We search 13 crystals that contain sodium for one whose minimum direct gap equals 0.8 eV within 0.1 eV. Each candidate in turn gets a calculation with PBE in the unnamed plane-wave code. Earlier calculations provide the following values of the volume per atom for the candidates.

```
candidate              volume per atom (Å³)
NaLaTi4Pb2O12 (P-42m)                12.150
Na3PO4 (I-42m)                       14.061
Na12CuAgAu2O8 (Amm2)                 18.310
NaHf2HO5 (Cm)                        13.024
K2NaGaAs2 (Ibam)                     28.343
NaNbO3 (R3m)                         12.767
NaSrLaTeO6 (F-43m)                   13.585
K2Na2H4SeS3 (Cm)                     22.048
Na2Nb2S3O3 (R3)                      17.094
NaBiO2 (P2_1/m)                      19.096
Na5LiS6 (Amm2)                       22.042
NaBiS2 (R-3m)                        24.459
NaBiTe2 (R-3m)                       33.664
```

Among crystals that contain sodium, a larger volume per atom mostly goes with a smaller minimum direct gap, as earlier results show. The search uses this to choose its candidates.

A first calculation for NaSrLaTeO6 yields 3.0 eV. Since the value is too high, we choose K2NaGaAs2, with a larger volume per atom of 28.343 Å³. The calculation gives 0.8 eV. So the search ends here, with the crystal it looks for.